Using SevenNet-l3i5+D3(BJ) in SevenNet, we search for the pressure at which the density of Mg4CdO5 (Immm) equals 4.81 g/cm³, give or take 0.01 g/cm³. Since calculations could be done at 0, 2, 4 and 8 GPa only, the question must be answered among these values.

We begin at 0 GPa and obtain 4.70 g/cm³.

Because pressure raises the density and the current value is too low, the search moves to 2 GPa. The result there is 4.76 g/cm³.

The linear estimate from the last two runs is about 3.7 GPa. The nearest setting we can use is 4 GPa, giving 4.81 g/cm³.

The result is therefore acceptable and no further runs are needed.